Calculations at the LDA level with CP2K were used to find the pressure for which the minimum optical phonon frequency of LaAlO3 (cubic perovskite) equals 179.35 cm⁻¹ to within 2.00 cm⁻¹. The search is limited to the values 0, 3, 6, 9 and 12 GPa, at which calculations can be performed.

A first run at 9 GPa gave 197.26 cm⁻¹. The first result is above the target, so a second point at 6 GPa was calculated to find the direction of change. A value of 188.81 cm⁻¹ was obtained. From a straight line through the two most recent points, the target is expected at about 2.6 GPa. The run at 3 GPa, the nearest available setting, yielded 179.80 cm⁻¹. The target of 179.35 cm⁻¹ is thus met within the tolerance, and the search was concluded after three runs.